### Determination of the share of B replaced by Al at which BN (single layer) attains a target mean nearest-neighbour distance

Calculations with PBEsol in Quantum ESPRESSO 7.5 were used to find the share of B replaced by Al that brings the mean nearest-neighbour distance of BN (single layer) to 1.4535 Å within 0.0200 Å. Calculations are available only at 0, 33.3, 66.7 and 100 %.

Starting at 66.7 %, the calculation gives 1.5778 Å. Too high. With only one run, the direction is unknown, so 100 % was tried next. The result is 1.7991 Å.

From a straight line through the previous two runs, the target is expected at about 48 %. The next run was therefore made at 33.3 % and gives 1.5165 Å. The last step went in the right direction but not far enough, so the next run was made further on, at 0 %. It gives 1.4463 Å. The result agrees with the target of 1.4535 Å within the tolerance, so no further runs were made.